Among 15 crystals of three elements, a crystal with an elastic constant C11 of 204.11 GPa, within 10.00 GPa, is sought. Candidates are calculated one after the other with SevenNet-0 in SevenNet 0.13.0. The following table lists the mean nearest-neighbour distance of the candidates, taken from earlier calculations.

```
candidate            mean nearest-neighbour distance (Å)
In7Sb2P5 (R3m)                                     2.609
Zr2GeO6 (P-3m1)                                    2.093
CrMoO6 (P4/mmm)                                    1.871
Ca3MgO4 (P4/mmm)                                   2.256
BeAgPt2 (Heusler)                                  2.679
KNaO (half-Heusler)                                2.638
ZrTaC2 (P4/mmm)                                    2.289
InAgAu2 (I-4m2)                                    2.966
InAg2Au (P4/mmm)                                   2.967
Rh6GePb (P-6m2)                                    2.750
LaCe2O3 (P-3m1)                                    2.497
Ta2SeC (P-6m2)                                     2.397
NdHS (P4/nmm)                                      2.599
Na3BrCl2 (P-6m2)                                   2.888
LaH2F (P6/mmm)                                     2.377
```

Earlier results for crystals of three elements show that those with a larger mean nearest-neighbour distance mostly have a lower elastic constant C11. This trend is used to guide the choice of candidates.

A first calculation was made for Na3BrCl2, giving 35.99 GPa. Since the result was too low, LaCe2O3 was chosen next for its smaller mean nearest-neighbour distance of 2.497 Å. A value of 202.70 GPa was obtained. With this result, the crystal sought is identified, and the search is stopped.